We want the volume per atom of C (R-3m) to come to 9.31 Å³, within 0.04 Å³, by changing the biaxial strain in the (0001) plane. Calculations with vdW-DF2 in SIESTA show when it does. Only the settings -1.2, 0, +1.2 and +2.4 % are available for runs.

The first run, at 0 %, gives 9.05 Å³. The value is too low. Since stretching a crystal usually gives it more volume, the next setting to try is +2.4 %, which gives 9.60 Å³. A straight line through the last two runs reaches the target at about +1.1 %. The nearest available setting is +1.2 %, which gives 9.34 Å³. That is close enough to 9.31 Å³, so we stop.